To find an elastic constant C44 of 69.64 GPa within 2.00 GPa among 13 crystals that contain magnesium, the candidates are calculated one by one with PBEsol in the unnamed code. Earlier calculations give the formation energy of each candidate, listed in the following table.

```
candidate   structure  formation energy (eV/atom)
MgCd3Se2S2       P3m1                      -0.788
Mg3ZnO4          R-3m                      -2.417
La6MgAl        P4/mmm                      -0.110
MgZnSi2O6          R3                      -2.542
MgSc2HfO6          R3                      -3.396
MgZnO2          P-4m2                      -2.052
Mg2PtSn      P6_3/mmc                      -0.577
MgNbPt2        P4/mmm                      -0.757
MgHfO3            R-3                      -3.192
Mg2AlCuSe4      I-42m                      -0.891
MgCu3O4        P4/mmm                      -1.031
MgZn4S5         I-4m2                      -0.941
MgCu2SiSe4      I-42m                      -0.518
```

For crystals that contain magnesium, earlier results indicate that the formation energy and the elastic constant C44 mostly move in opposite directions: a higher formation energy tends to accompany a smaller value of elastic constant C44. The choice of candidates follows this. The calculation for MgZnSi2O6, taken first, yields 64.61 GPa. To raise the value, the next candidate is MgHfO3, with a lower formation energy of -3.192 eV/atom. Its result is 71.14 GPa. The crystal therefore meets the requirement, and no further candidate is examined.